### Finding the strain along [010] under uniaxial stress that gives NaZnO4 (P2/m) a chosen volume per atom

Our target is a volume per atom of 10.758 Å³ for NaZnO4 (P2/m), within 0.005 Å³. We vary the strain along [010] under uniaxial stress and calculate each setting with PBEsol in VASP 6.6.1. Here the calculation accepts only a few settings, namely -0.75, 0, +0.75 and +1.5 %.

A first calculation at -0.75 % gives 10.666 Å³. The value so far is too low. Since stretching a crystal usually gives it more volume, we move to 0 %, which gives 10.697 Å³. A straight line through the last two runs reaches the target at about +1.48 %. The nearest available setting is +1.5 %, which gives 10.759 Å³. With this value inside the tolerance, the search is complete after three runs.